Let me now determine at which pressure the lattice parameter a of TaC (rock salt) equals 4.418 Å to within 0.002 Å. I calculate it with PBEsol, running Quantum ESPRESSO 7.5. The runs I have available cover 0, 2.5, 5 and 7.5 GPa and nothing in between.

At 0 GPa I obtain 4.439 Å. The current result is too high. I use the fact that pressure usually shortens the lattice parameters, so 2.5 GPa is the natural next step. It gives 4.429 Å. Drawing a straight line through the last two results, I expect the target near 5.3 GPa. I take the closest available setting, 5 GPa, and get 4.418 Å. This is near enough to 4.418 Å, and the search is finished.